# Worked example: the strain along [0001] under uniaxial stress at which BaSrCaMgSi2O8 (P3m1) reaches a given volume per atom

Worked exercise: using PET-OMAD-S in UPET, determine the strain along [0001] under uniaxial stress for which the volume per atom of BaSrCaMgSi2O8 (P3m1) equals 12.55 Å³ to within 0.02 Å³. The settings at which a run can be made are -3, -1.5, 0, +1.5 and +3 %, and none besides.

The opening run is made at 0 %, and it returns 12.67 Å³.
As the current value is too high and stretching a crystal usually gives it more volume, the search moves to -3 %. This gives 12.45 Å³.
A linear estimate from the last two runs puts the target at roughly -1.6 %. The nearest setting we can use is -1.5 %, and there the result is 12.56 Å³.
That result is close enough to the target of 12.55 Å³, and the search ends after three runs.